## Surface energy of NbC (NiAs type) as a function of thickness of a film with (10-10) faces

At which thickness of a film with (10-10) faces does the surface energy of NbC (NiAs type) come to 2.521 J/m², within 0.001 J/m²? The question is addressed by calculations with PBE, carried out in GPAW. Because the runs were restricted to 5.4, 10.8, 16.2 and 21.6 Å, intermediate settings are not considered here.

For the first run, at 10.8 Å, the value obtained is 2.517 J/m². This is below the target, and a single run does not show in which direction to move, so a second run is made at 21.6 Å. It gives 2.523 J/m². As the target lies between the results for 10.8 Å and 21.6 Å, the next setting chosen is 16.2 Å, with a result of 2.521 J/m². The result is close enough to the target value of 2.521 J/m², so the search ends after three runs.